Using PET-MAD-S 1.6+D3(BJ) in UPET, the elastic constant C12 is calculated for one candidate after another, in order to find which of 10 crystals of two elements reaches 19 GPa within 1 GPa. The volume per atom of each candidate is known from earlier calculations and is listed below.

\begin{tabular}{lr}
\hline
candidate & volume per atom (Å³) \\
\hline
HgSe (zinc blende) & 29.282 \\
SrSe (rock salt) & 30.264 \\
SrTe (rock salt) & 36.712 \\
CdTe (zinc blende) & 34.511 \\
HfS2 (CdI2 type) & 22.360 \\
SrS (rock salt) & 27.209 \\
Si3N4 (Fd-3m) & 8.154 \\
CaS (rock salt) & 22.794 \\
SrO (rock salt) & 17.012 \\
HfSe2 (CdI2 type) & 25.091 \\
\hline
\end{tabular}

The choice is guided by earlier results for crystals of two elements: where the volume per atom is larger, the elastic constant C12 mostly takes a smaller value.

The first candidate is HfSe2, whose elastic constant C12 comes out as 23 GPa.

The result lies above the target. The next choice is therefore SrS, whose volume per atom of 27.209 Å³ is larger. Its result is 19 GPa.

The result matches the target of 19 GPa within the tolerance, so this crystal is the one looked for, found after two runs.